## Going through crystals of space group P-3m1 to match a band gap

Let's search 11 crystals of space group P-3m1 for one whose band gap comes to 1.1 eV, within 0.1 eV, calculating one candidate at a time with PBE0@PBE in GPAW. Before any of these calculations, the crystal structures had been relaxed with rev-vdW-DF2, which is another method. For every candidate, we already know the mean atomic mass, listed here:

```
candidate	mean atomic mass (u)
SnSeS	76.6
GeBi4Te7	150.1
HfSeS	96.5
MgIn2H8	23.8
Y2Ge2Te5	106.8
WSeS	98.3
CdGe2I6	113.2
ZrSeS	67.4
MgB2H8	4.9
Ga2Cd2O5	49.4
MoTeSe	100.8
```

Because earlier results for crystals of space group P-3m1 show a higher mean atomic mass mostly paired with a smaller band gap, the mean atomic mass guides which candidate to try.

Our first calculation is for HfSeS, which comes to 2.1 eV.

The result exceeds the target, and the search turns to a higher mean atomic mass. The choice is Y2Ge2Te5, at 106.8 u, which yields 1.9 eV.

Taking a straight line through the last two results, the target lands at a mean atomic mass near 148.0 u, so we try GeBi4Te7, at 150.1 u, and get 1.1 eV.

So the search is over, since this crystal is the one being looked for.